The aim was to find the strain along [001] under uniaxial stress at which the minimum direct gap of GaAlN2 (P-4m2) reached 3.436 eV, within 0.005 eV. This was determined by calculations with r2SCAN in VASP 6.6.1. The available settings were limited to -3, -2, -1 and 0 %, and no runs were made at other values.

The run at 0 % came first and gave 3.359 eV.

At the outermost setting, the first run had returned a value below the target. The search continued on the one remaining side with -1 %, which gave 3.398 eV.

A straight line through the last two runs reached the target at about -2.0 %. The nearest available setting, -2 %, gave 3.434 eV.

With this value inside the tolerance, the search was complete after three runs.